Problem: at which pressure does the lattice parameter a of Co2CuBiO4 (C2/m) reach 12.39 Å, to within 0.02 Å? We answer this with PBEsol calculations in VASP 6.6.1. Keep in mind that calculations are available only at 0, 5, 10, 15 and 20 GPa, so the answer has to be one of these settings.

At 10 GPa, the first calculation yields 12.54 Å. So far the result is too high. Recall that pressure usually shortens the lattice parameters. Following that, we try 20 GPa next and obtain 12.39 Å. That is within the tolerance, which ends the search after two runs.